**Looking through crystals that contain beryllium for the right electronic permittivity**

We have 10 crystals that contain beryllium and want one whose electronic permittivity is 5.96, give or take 0.20. The electronic permittivity is calculated with PBEsol in Quantum ESPRESSO 7.5, one candidate at a time. For each candidate, the band gap is known from calculations done before. The values are:

```json
[
  {"candidate": "BeSO4 (I-4)", "band gap (eV)": 7.069},
  {"candidate": "Be4SeS3 (P-43m)", "band gap (eV)": 2.433},
  {"candidate": "ZnBeS2 (P3m1)", "band gap (eV)": 2.942},
  {"candidate": "Be4TeSe3 (P-43m)", "band gap (eV)": 1.862},
  {"candidate": "RbNaBeF4 (P6_3)", "band gap (eV)": 6.251},
  {"candidate": "BeAg2GeS4 (I-4)", "band gap (eV)": 1.341},
  {"candidate": "Zn3BeS4 (P3m1)", "band gap (eV)": 2.550},
  {"candidate": "BeO (zinc blende)", "band gap (eV)": 6.709},
  {"candidate": "ZnBeS2 (P-4m2)", "band gap (eV)": 2.931},
  {"candidate": "BeGeN2 (I-42d)", "band gap (eV)": 3.120}
]
```

In earlier results for crystals that contain beryllium, those with a larger band gap have tended to show a lower electronic permittivity, and we use that to choose the next candidate. We began with Be4TeSe3, whose electronic permittivity comes out at 6.56. That is too high, so we moved to a crystal with a larger band gap: Zn3BeS4, at 2.550 eV. It gives 5.85. This crystal meets the target of 5.96, which completes the search.